The task was to find which of 12 crystals that contain niobium had a maximum zone-centre phonon frequency without LO shift of 311 cm⁻¹, within 20 cm⁻¹. The maximum zone-centre phonon frequency without LO shift was calculated with MACE-MPA-0 in MACE for one candidate at a time. Earlier calculations had given the mean nearest-neighbour distance for each candidate, as shown in the following table.

| candidate | mean nearest-neighbour distance (Å) |
|---|---|
| Zr2NbAl3N6 (P3m1) | 2.1286 |
| KNbNCl (P-6m2) | 2.4883 |
| NbPtSiP (P4/nmm) | 2.6125 |
| HfNbSnO6 (Imm2) | 2.1872 |
| NbFeSb (half-Heusler) | 2.5518 |
| SrNbSeO2 (P4/mmm) | 2.3396 |
| Ti2TaNbO8 (C222) | 1.9879 |
| ZrNbNi4Si4 (Cmmm) | 2.3726 |
| Ta5Nb3C8 (R-3m) | 2.2337 |
| NbSiO4 (P2) | 1.7056 |
| TaNb2CoRu8 (Cm) | 2.7067 |
| Na2NbBiO6 (R3) | 2.1019 |

Earlier results for crystals that contain niobium showed that those with a larger mean nearest-neighbour distance mostly had a lower maximum zone-centre phonon frequency without LO shift, and this was used to guide the choice of candidates.

1. First, SrNbSeO2 was calculated, giving a maximum zone-centre phonon frequency without LO shift of 367 cm⁻¹.
2. Because the result was too high, the search turned to a larger mean nearest-neighbour distance. ZrNbNi4Si4, with a mean nearest-neighbour distance of 2.3726 Å, gave 477 cm⁻¹.
3. Against the rule of thumb, ZrNbNi4Si4 took the result further from the target. The mean nearest-neighbour distance was clearly not the only thing that counted, and the search went on. Since the result was above the target, I moved to a larger mean nearest-neighbour distance and took NbPtSiP (2.6125 Å). This gave 303 cm⁻¹.

This matched the target of 311 cm⁻¹, and the search was stopped.